In this exercise we look among 13 crystals that contain zirconium for one with a formation energy of -1.0050 eV/atom, within 0.0900 eV/atom. The formation energy is calculated for one candidate at a time with PBEsol in VASP. Before starting, we gather the volume per atom of each candidate from earlier calculations in the following table.

| candidate | structure | volume per atom (Å³) |
|---|---|---|
| ZrHfTi2O8 | C2/m | 11.436 |
| ZrHfTiSe6 | P3m1 | 20.425 |
| Zr3HfSi8 | Amm2 | 16.217 |
| Zr4Al2CO | P312 | 16.341 |
| Zr4MoN5 | R-3m | 11.386 |
| Zr4Al2CO | P-3m1 | 16.410 |
| ZrSO | P-4m2 | 18.931 |
| CaZrPd6B | P4mm | 15.426 |
| ZrTiSn2O6 | I4mm | 13.437 |
| ZrSiO4 | P2_1/c | 10.043 |
| ZrVHg | I4mm | 18.271 |
| Zr2HfTiN4 | Cccm | 11.103 |
| ZrHf5N6O3 | Cm | 11.687 |

Among crystals that contain zirconium, earlier results show that the formation energy is mostly higher when the volume per atom is larger, which gives us a sensible order in which to test the candidates. Our first choice is ZrHfTi2O8. Its formation energy is -3.3187 eV/atom. Because the value is below the target, we look for a larger volume per atom and take ZrSO (18.931 Å³). Its result is -2.0858 eV/atom. The result lies below the target. Following the rule of thumb, we pick a crystal whose volume per atom is larger, namely ZrHfTiSe6 (20.425 Å³), and obtain -0.9694 eV/atom. With this result the search is over, because this crystal is the one being sought.